The goal here is to find the strain along [100] under uniaxial stress at which ZnCd3Se4 (Pm) has a mean nearest-neighbour distance of 2.527 Å, within 0.001 Å. We answer this with LDA, using CP2K 2026.2. The runs can only be made at the following settings: 0, +0.8, +1.6 and +2.4 %.

The first run, at +1.6 %, gives 2.524 Å.

We know that stretching a crystal usually moves its atoms apart. With the current value too low, this points to +2.4 % as the next setting, which gives 2.527 Å. This meets the tolerance, and the search finishes.